For LaAlO3 (cubic perovskite), we want a volume per atom of 10.65 Å³ (within 0.01 Å³) and ask which share of La replaced by Bi gives it. Calculations with PBEsol in VASP 6.6.1 were used to find out. The calculations could be done at 0, 25, 50, 75 and 100 % only.

At 100 %, the result is 10.58 Å³. The value from the first run, at the extreme setting, was too low. With only one direction left to go, we moved on to 50 %. This run gave 10.65 Å³. This is close enough to 10.65 Å³, and we are done after two runs.